**Setting thickness of a film with (10-10) faces to obtain a target density of states near the Fermi level for Ti (P6/mmm)**

For Ti (P6/mmm), the thickness of a film with (10-10) faces was sought at which the density of states near the Fermi level equalled 1.152 states/eV per atom to within 0.030 states/eV per atom. The runs used PBE in VASP. Calculations could be carried out only at 6.6, 10.6, 14.5 and 18.5 Å.

Starting at 14.5 Å, the calculated value was 1.214 states/eV per atom. As the value exceeded the target and one run could not show the direction, a second run was made at 18.5 Å. It returned 1.144 states/eV per atom. This was within the tolerance of the target, and the search ended after two runs.